Sought is the pressure that brings the volume per atom of Zr4AlN3 (P6_3/mmc) to 13.57 Å³, to within 0.03 Å³, as calculated with LDA in SIESTA. The setting must be one of 0, 2.5, 5, 7.5 and 10 GPa, as no other runs are possible.

Run one is made at 10 GPa and gives 13.12 Å³. The value so far is too low. Since pressure lowers the volume per atom, the next setting is 5 GPa, which gives 13.41 Å³. By a linear estimate from the last two runs, the target lies near 2.2 GPa. The closest setting available, 2.5 GPa, gives 13.57 Å³. That result is close enough to the target of 13.57 Å³, and the search stops after three runs.

Each run mentioned above appears in the following table, in the order it was made.

```
pressure (GPa)  volume per atom (Å³)
10                             13.12
5                              13.41
2.5                            13.57
```